# Finding the biaxial strain in its plane that gives Al2GaInSe6 (single layer) a chosen effective hole mass

We want the biaxial strain in its plane at which Al2GaInSe6 (single layer) has an effective hole mass of 0.575 mₑ, give or take 0.006 mₑ, and find it with PBE in VASP 6.6.1. Only the settings 0, +1.2, +2.4 and +3.6 % are available for runs.

Starting at 0 %, the result is 0.500 mₑ. With the first run at the end of the available range and its result too low, the search can only move one way. Next is +1.2 %, which gives 0.539 mₑ.

The linear estimate based on the last two results is about +2.3 %, so the next run is at +2.4 %, the nearest available setting. It gives 0.575 mₑ. This is within tolerance. The answer is +2.4 %, where the value is 0.575 mₑ, found after three runs.